# Volume per atom of Sr2ZrHfO6 (I4/m) as a function of biaxial strain in the (001) plane

For Sr2ZrHfO6 (I4/m), the volume per atom depends on biaxial strain in the (001) plane. Which value gives 13.774 Å³, within 0.020 Å³? PBEsol calculations in the unnamed plane-wave code decide. We may pick from -0.8, 0, +0.8 and +1.6 %. No other setting can be run.

The first run, at 0 %, gives 13.600 Å³. Here the result is too low. It is known that stretching a crystal usually gives it more volume. Following this, we try +1.6 %. It yields 13.932 Å³. Next comes a linear estimate. The last two runs point to about +0.84 %. At +0.8 %, the closest setting, the result is 13.764 Å³. This is within the tolerance. The search ends.

For reference, every run is listed below in sequence.

```
strain (%)  volume per atom (Å³)
0                         13.600
1.6                       13.932
0.8                       13.764
```